Task: among 8 crystals with the wurtzite structure, find one with a band gap of 2.358 eV, within 0.080 eV. Method: revPBE. Program: ABINIT. One candidate per run. The crystal structures were relaxed beforehand with PBE, a different method.

The candidates, with their known mean atomic mass:

| candidate | mean atomic mass (u) |
|---|---|
| SiC | 20 |
| SnC | 65 |
| BAs | 43 |
| AlN | 20 |
| SiGe | 50 |
| GaN | 42 |
| ZnO | 41 |
| InN | 64 |

Guide for the search: in earlier results for crystals with the wurtzite structure, the band gap is mostly smaller where the mean atomic mass is higher.

Start with SiGe. The run gives 0.400 eV. The result is too low. Next is a crystal with a lower mean atomic mass: SiC, with 20 u. It gives 2.352 eV. This crystal meets the target. The search is complete.